Tuning the lattice parameter c of Hf2TiO6 (Immm) by pressure

At what pressure is the lattice parameter c of Hf2TiO6 (Immm) equal to 10.502 Å, within 0.005 Å? PBE calculations in CP2K give the answer. The search is limited to 0, 2, 4 and 8 GPa, as runs at other settings are not possible.

Starting at 0 GPa gives 10.527 Å. The value so far is too high. Since pressure usually shortens the lattice parameters, the next setting is 4 GPa. It gives 10.473 Å.

A straight line through the two latest runs points to about 1.9 GPa. The run at 2 GPa, closest to it, gives 10.500 Å. That result is close enough to 10.502 Å. The search stops after three runs.